The aim is to find, among 12 crystals of two elements, one with a density of states near the Fermi level of 0.332 states/eV per atom (tolerance 0.020 states/eV per atom). Each candidate is calculated in turn with vdW-DF-cx in Quantum ESPRESSO 7.5. All calculations use structures relaxed previously with PBEsol. Known beforehand for each candidate is its mean atomic mass:

```
candidate,mean atomic mass (u)
InP (rock salt),72.9
NbP2 (I4/mmm),51.6
NbSi2 (I4/mmm),49.7
Rb3Bi2 (C2/c),134.9
W4Mo3 (I4mm),146.2
SiSn3 (P-6m2),96.1
Ta2W (Fmmm),181.9
SiPb3 (P-6m2),162.4
NbB2 (P6/mmm),38.2
PtSe (NiAs type),137.0
W3Mo2 (C2/m),148.7
NbO2 (rutile),41.6
```

Previous results for crystals of two elements say that a higher mean atomic mass mostly means a higher density of states near the Fermi level, at least within this group. The search relies on that.

1. The calculated density of states near the Fermi level of NbO2, the first candidate, is 0.503 states/eV per atom.
2. Too high, so next a crystal with a lower mean atomic mass: NbB2 (38.2 u), which gives 0.331 states/eV per atom.

That is close enough to 0.332 states/eV per atom to be within the tolerance, so this crystal is the one sought.